# Pressure as a means of setting the lattice parameter c of GaAlP2 (P3m1)

We determine the pressure at which the lattice parameter c of GaAlP2 (P3m1) reaches 6.21 Å to within 0.02 Å, using LDA calculations in VASP 6.6.1. The search is restricted to the discrete settings 0, 5, 10 and 20 GPa.

Starting at 20 GPa, we obtain 5.99 Å. The present value is too low. Because pressure usually shortens the lattice parameters, the appropriate next setting is 10 GPa, and this yields 6.12 Å. The last two runs, joined by a straight line, indicate a setting of about 3.1 GPa. The nearest available choice is 5 GPa, returning 6.20 Å. Agreement with 6.21 Å is thus achieved within the tolerance, concluding the search after three runs.